Finding the strain along [0001] under uniaxial stress that gives Li3N (P6/mmm) a chosen minimum direct gap

This page records a search for the strain along [0001] under uniaxial stress at which the minimum direct gap of Li3N (P6/mmm) comes to 1.224 eV, with a tolerance of 0.006 eV. All runs use PBEsol+D3(BJ) in PySCF 2.15.1. The crystal structures were relaxed beforehand with PBEsol. We can run calculations at -1, -0.5, 0, +0.5 and +1 % and at no other settings.

A first calculation at 0 % yields 1.291 eV. Too high, then, and with one run there is no telling which direction helps. A run at +0.5 % follows and yields 1.259 eV. Drawing a straight line through the last two results puts the target at roughly +1.05 %. We therefore run at +1 %, the closest setting available, and get 1.227 eV. That is close enough to the target of 1.224 eV, and the search stops after three runs.